The biaxial strain in its plane at which In2SeS (single layer) reaches a chosen film height

At which biaxial strain in its plane does the film height of In2SeS (single layer) reach 5.316 Å, within 0.008 Å? To answer this I ran calculations with PET-OMat-S in UPET. As it stands, we can compute results at -1.2, 0, +1.2 and +2.4 % and at no other settings.

At 0 %, the first calculation gave 5.267 Å. Since the value was too low and the direction was not yet known, I made a second run at −1.2 %, obtaining 5.319 Å. As this is within the tolerance, no further runs were needed. The search took two runs in total.